I ask which of 9 films with (0001) faces has a surface energy of 0.9 J/m², within 0.1 J/m², and calculate the surface energy for one candidate at a time with PBE+D3(BJ) in CP2K.

From earlier calculations, the candidates have the mean nearest-neighbour distances shown here.

```
candidate     crystal structure    film  mean nearest-neighbour distance (Å)
Ge3N4(0001)              P6_3/m   7.8 Å                                1.815
Te(0001)                 P3_121   8.0 Å                                3.032
BaSn3(0001)            P6_3/mmc   5.4 Å                                3.265
GeO2(0001)               P3_121   5.8 Å                                1.708
SiO2(0001)               P3_221   9.1 Å                                1.596
In2O3(0001)                R-3c   9.8 Å                                2.107
AlGaO3(0001)                R-3   8.8 Å                                1.870
Si3N4(0001)              P6_3/m   4.4 Å                                1.672
SnO2(0001)               P3_121  10.4 Å                                1.965
```

In earlier results for films with (0001) faces, crystals with a larger mean nearest-neighbour distance mostly had a lower surface energy. I rely on this when picking the next candidate. I start with Ge3N4(0001) and obtain 2.2 J/m². Too high. I therefore pick BaSn3(0001), whose mean nearest-neighbour distance is larger at 3.265 Å, and obtain 0.6 J/m². Drawing a straight line through the two latest results, I expect the target at a mean nearest-neighbour distance of roughly 2.993 Å. Among those left, Te(0001), at 3.032 Å, is nearest, and I obtain 0.9 J/m². So this is the crystal the search was meant to find.